Finding the pressure that gives YCuSO (Pmm2) a chosen mean nearest-neighbour distance

The target is a mean nearest-neighbour distance of 2.119 Å for YCuSO (Pmm2), within 0.004 Å, and the variable to adjust is the pressure. Each run was a calculation with AM05+U in VASP. In practice, runs were possible at the following settings and no others: 0, 5, 10, 15 and 20 GPa.

A first run was made at 0 GPa, and the result is 2.170 Å.

It is known that pressure usually brings the atoms closer together. As the result up to this point was too high, this pointed towards 10 GPa, which gave 2.120 Å. Since this is within the tolerance, the search stopped at this point, having taken two runs.